This section searches for the pressure that gives La2V2O9 (C2/m) a mean nearest-neighbour distance of 1.918 Å, within 0.001 Å, using PBE in SIESTA. Only the settings 0, 2.5, 5, 7.5 and 10 GPa can be used for runs.

We start at 0 GPa and obtain 1.934 Å. The current value is too high. Since pressure usually brings the atoms closer together, the next setting has to lie on the side that corrects this, which is 5 GPa. It gives 1.922 Å. From a straight line through the last two points, the target should lie near 6.7 GPa. The nearest setting we can use is 7.5 GPa, and it gives 1.918 Å. That is close enough to 1.918 Å to fall within the tolerance, and the search stops after three runs.

Here is the full list of runs, kept in the same order as they were made.

```
pressure (GPa)  mean nearest-neighbour distance (Å)
0                                             1.934
5                                             1.922
7.5                                           1.918
```